Using r2SCAN in GPAW, the formation energy was computed candidate by candidate to find, among 14 crystals that contain tungsten, one at −2.7891 eV/atom within 0.1000 eV/atom. For each candidate, the mean nearest-neighbour distance had been obtained in earlier calculations. These values are shown below.

| candidate | mean nearest-neighbour distance (Å) |
|---|---|
| BaWO4 (I4_1/a) | 1.9425 |
| W2MoN3 (P-6m2) | 2.1606 |
| ZrTiWSi6 (P2) | 2.5553 |
| VWC (Pna2_1) | 2.0332 |
| Ba2ZnWS6 (Fm-3m) | 2.5987 |
| Nb2PtW (Amm2) | 2.7545 |
| TaNbW2C4 (P2/m) | 2.1954 |
| HfWO5 (Pm) | 1.8821 |
| WN (zinc blende) | 2.0058 |
| SrWO4 (I4_1/a) | 1.9152 |
| WMo5 (C2/m) | 2.7314 |
| VWO4 (I-4m2) | 1.9368 |
| Cu7W (Fm-3m) | 2.5955 |
| TiCo4W (R-3m) | 2.4787 |

Previous results on crystals that contain tungsten showed the mean nearest-neighbour distance and the formation energy mostly rising together, those with a larger mean nearest-neighbour distance having a higher formation energy. This guided the search.

The calculation for VWO4, the first candidate, yielded −2.2338 eV/atom.

As the result was too high, HfWO5 followed, with a smaller mean nearest-neighbour distance of 1.8821 Å. It gave −2.8117 eV/atom.

The search among crystals ended here, as this candidate matched the target within the tolerance.